### Finding the biaxial strain in the (001) plane that gives TaNb7C8 (P2/m) a chosen density

Our question is at what biaxial strain in the (001) plane the density of TaNb7C8 (P2/m) reaches 8.63 g/cm³, allowing a tolerance of 0.02 g/cm³. To answer it, we run calculations with PBEsol in VASP. Only -1, 0, +1 and +2 % are available as settings for the runs, and any answer must be chosen from among them.

To get started, we calculate at +2 % and obtain 8.53 g/cm³. With a value that is too low, we can use what physics tells us to pick the next setting. In this case stretching a crystal usually lowers its density, which points toward +1 %, and that setting gives 8.64 g/cm³. This is close enough to 8.63 g/cm³ to count as a match, so no further runs are needed. In total we made two runs.